Our goal here is an electron affinity of 3.90 eV for GeSnI4 (single layer), within 0.02 eV. We vary the biaxial strain in its plane and calculate each setting with PBE in GPAW 26.7.0. We can only run calculations at -1.5, -0.75, 0, +0.75 and +1.5 %, so those are the settings we have to work with.

We start at 0 % and get 3.96 eV. That is too high, and one run doesn't tell us which way to go, so we try -0.75 % next, which gives 3.89 eV.

We are within the tolerance now, so we can stop. In total it takes two runs. An interpolation between the runs gives about -0.643 % for exactly 3.90 eV.